### A crystal with the wanted elastic constant C11 among crystals of space group P3m1

Using UPET with PET-MAD-S 1.6, I went through 11 crystals of space group P3m1 one at a time to find one with an elastic constant C11 of 74.0 GPa, within 10.0 GPa.

Here is the mean nearest-neighbour distance for each candidate, taken from earlier calculations.

| candidate | mean nearest-neighbour distance (Å) |
|---|---|
| Na4PBr2N | 2.5383 |
| ScAlIn4As2N4 | 2.2183 |
| GaBBi2 | 2.4869 |
| AlGa2As2P | 2.4130 |
| CsRbHfF6 | 2.2273 |
| VWCN | 2.0901 |
| Si4SnC5 | 1.9016 |
| GaB2SbAs2 | 2.1463 |
| Mg6TeSeS4 | 2.4861 |
| WMoC | 2.1111 |
| Al6AsP5 | 2.3765 |

Guide for the choice: in earlier results for crystals of space group P3m1, those with a larger mean nearest-neighbour distance mostly have a lower elastic constant C11.

I started with Al6AsP5, which gives an elastic constant C11 of 148.2 GPa. That's too high, so next is a crystal with a larger mean nearest-neighbour distance: Mg6TeSeS4, at 2.4861 Å. It gives 78.1 GPa. That matches the target of 74.0 GPa, and the search is done after two runs.